# Search among crystals that contain indium for a given effective hole mass

The task is to find, among 11 crystals that contain indium, one with an effective hole mass of 1.545 mₑ to within 0.060 mₑ. Candidates are calculated one by one with r2SCAN in VASP 6.6.1.

The band gap of each candidate is known from earlier calculations and is listed below.

```json
[
  {"candidate": "In2BAsP2", "structure": "Imm2", "band gap (eV)": 0.560},
  {"candidate": "AlInAs2", "structure": "P3m1", "band gap (eV)": 1.077},
  {"candidate": "GdInN2", "structure": "R-3m", "band gap (eV)": 1.524},
  {"candidate": "NaIn2AgSe4", "structure": "I-4", "band gap (eV)": 1.101},
  {"candidate": "Sc2AlInO6", "structure": "Cm", "band gap (eV)": 4.164},
  {"candidate": "Al2In4B2SbAs7", "structure": "Amm2", "band gap (eV)": 0.471},
  {"candidate": "AlGaInN3", "structure": "I4mm", "band gap (eV)": 0.484},
  {"candidate": "AlIn2N3", "structure": "Immm", "band gap (eV)": 1.387},
  {"candidate": "Rb2LiInCl6", "structure": "R-3m", "band gap (eV)": 4.018},
  {"candidate": "Ga2In3P5", "structure": "C2", "band gap (eV)": 1.454},
  {"candidate": "Sc3Al2InN6", "structure": "C2", "band gap (eV)": 1.724}
]
```

Among crystals that contain indium, a larger band gap has mostly gone with a larger effective hole mass in earlier results, and the choice is guided by this. AlGaInN3 is taken first. Its effective hole mass is 0.703 mₑ. The value lies below the target, so Sc3Al2InN6, whose band gap of 1.724 eV is larger, is calculated next, giving 0.518 mₑ. Sc3Al2InN6 does not follow the expected tendency: its result moves away from the target, so factors other than the band gap play a part. With the result below the target, Rb2LiInCl6 follows, having a band gap of 4.018 eV, which is larger. Its result is 1.569 mₑ. That result is within the tolerance, and this crystal is therefore the one sought.